## Strain along [110] under uniaxial stress required for a given volume per atom in SiCO4 (I4_1md)

Calculations with PET-OMat-S in UPET locate the strain along [110] under uniaxial stress that brings the volume per atom of SiCO4 (I4_1md) to 9.828 Å³, within 0.005 Å³. Values exist only at -2.4, -1.2, 0, +1.2 and +2.4 %, with no intermediate settings.

The first run, at -2.4 %, gives 9.745 Å³.
The result is too low, and because stretching a crystal usually gives it more volume, the correction points toward 0 %. The run there gives 9.803 Å³.
A straight line through the last two runs reaches the target at about +1.0 %, and the nearest available setting, +1.2 %, gives 9.828 Å³.
As this lies within the tolerance, no further runs are needed. The search took three runs.